Pressure as a control on the density of Rh (fcc)

The task is to find the pressure at which the density of Rh (fcc) reaches 12.16 g/cm³, within 0.03 g/cm³, using GFN1-xTB calculations in tblite 0.8.0. Runs are possible at 0, 3, 6 and 12 GPa only, so the answer has to be one of these settings.

With the setting at 0 GPa, the first result is 11.99 g/cm³. It is known that pressure raises the density. With the current value too low, this points to 3 GPa, and the result there is 12.17 g/cm³. That result lies close enough to 12.16 g/cm³, so no further run is needed.